**Search among crystals of three elements for a crystal with the wanted maximum zone-centre phonon frequency without LO shift**

Which of these 16 crystals of three elements comes to a maximum zone-centre phonon frequency without LO shift of 596 cm⁻¹ within 30 cm⁻¹? Candidates are taken one at a time, with MACE-MPA-0 calculations in MACE.

For guidance, the known mean atomic mass of each candidate:

| candidate | structure | mean atomic mass (u) |
|---|---|---|
| Sc2InN3 | P4/mmm | 41.1 |
| TiCO4 | F-43m | 20.6 |
| Pt2SiGe | P2_1/m | 122.7 |
| NbMoN | P3m1 | 67.6 |
| ZnGaAu | half-Heusler | 110.7 |
| ZrNiSi2 | Pmc2_1 | 51.5 |
| Zr2N2O | I4/mmm | 45.3 |
| TiGeO3 | R-3 | 33.7 |
| NiPdSi | P3m1 | 64.4 |
| TaNbP2 | P-6m2 | 84.0 |
| VHI | P6_3/mmc | 59.6 |
| Hf2NiIr | P4/mmm | 152.0 |
| GaB6P7 | R3m | 25.1 |
| NiPt3Si4 | I4mm | 94.5 |
| Na4GeO3 | Cc | 26.6 |
| TaCoRu2 | P4/mmm | 110.5 |

Among crystals of three elements, a higher mean atomic mass has mostly gone with a lower maximum zone-centre phonon frequency without LO shift in earlier results. The search uses this as a guide.

The first candidate is TaCoRu2, and its maximum zone-centre phonon frequency without LO shift comes out as 180 cm⁻¹. As the result is below the target, the next candidate should have a lower mean atomic mass. NiPdSi, at 64.4 u, comes out at 351 cm⁻¹. Too low. Moving to a lower mean atomic mass, we try Sc2InN3 (41.1 u), which gives 581 cm⁻¹. That matches the target of 596 cm⁻¹. Search closed after three runs.